Reaching a target mean nearest-neighbour distance in InAs (wurtzite) by adjusting the biaxial strain in the (0001) plane

This section asks what biaxial strain in the (0001) plane brings the mean nearest-neighbour distance of InAs (wurtzite) to 2.687 Å. A tolerance of 0.003 Å applies, and the calculations use PBE in VASP. Runs can be carried out at -3, -1.5, 0, +1.5 and +3 %, and at no other setting.

The first setting tried is +1.5 %. It gives 2.692 Å.

Because stretching a crystal usually moves its atoms apart, the search can respond to a value that is too high in a definite way. It continues with −1.5 %. That run gives 2.654 Å.

Since the target falls between the values at −1.5 % and +1.5 %, the next setting is 0 %. The result is 2.678 Å.

The settings 0 % and +1.5 % are neighbours, and their results enclose the target of 2.687 Å. Both fall outside the tolerance. Of the two, +1.5 % is closer, with 2.692 Å. The target would be reached at about +1.0 % on a straight line between them.